### Tuning the minimum direct gap of Bi2Te3 (R-3m) by varying the biaxial strain in the (0001) plane

Using HSE06@PBE in GPAW, we searched for the biaxial strain in the (0001) plane at which the minimum direct gap of Bi2Te3 (R-3m) came to 0.60 eV, within 0.01 eV. The crystal structures used here had been relaxed beforehand with PBE+D3(BJ). Because runs were possible at -1.5, -0.75, 0, +0.75 and +1.5 % only, the search was restricted to this set of settings.

The first setting tried was +1.5 %, and the result was 0.44 eV. With the first result too low at the outermost setting, only one direction was left to search. I then ran +0.75 %, and it gave 0.47 eV.

The last step had not gone far enough, although the direction was correct. The next run, at 0 %, gave 0.51 eV. A linear estimate based on the last two runs gave about -1.69 %. The run at the nearest available setting, -1.5 %, gave 0.60 eV. This met the target of 0.60 eV within the tolerance, so the search was complete.